**Choosing one of the crystals of four elements by its effective electron mass**

I tried to identify which of 14 crystals of four elements has an effective electron mass matching 0.38 mₑ within 0.02 mₑ. For this I ran LDA calculations in CP2K 2026.2, one candidate at a time. Before these calculations, I had relaxed the crystal structures with PBEsol. For each candidate, the band gap is known from earlier calculations, as shown in the following table.

| candidate | band gap (eV) |
|---|---|
| MgZnCdS3 (P3m1) | 0.49 |
| Sc3AlIn2N6 (P31m) | 1.66 |
| TiSnPb2O6 (Pmm2) | 1.92 |
| YSc2In3N6 (Cm) | 1.35 |
| YSc2AlO6 (P-6m2) | 3.28 |
| ScGaCu2O4 (P-3m1) | 0.93 |
| ScZn2Al3O8 (Cm) | 2.49 |
| ScGa2In3P6 (Cm) | 0.82 |
| Al2Ga3Sb4As (Cm) | 0.37 |
| AlGa2In2N5 (Imm2) | 0.93 |
| YAlIn2N4 (P3m1) | 0.83 |
| YSc2Ga3N6 (P3m1) | 0.66 |
| ScAl2GaO6 (R3) | 4.55 |
| YAl2GaN4 (P-42m) | 1.90 |

Since earlier results for crystals of four elements show that a larger band gap mostly means a larger effective electron mass, I used the band gap to decide where to look next.

1. For TiSnPb2O6, the first candidate, I got an effective electron mass of 0.57 mₑ.
2. Because the result was too high, I looked for a smaller band gap and chose YSc2Ga3N6 at 0.66 eV. I got 0.38 mₑ.

This crystal is the one I was looking for, so the search ended there.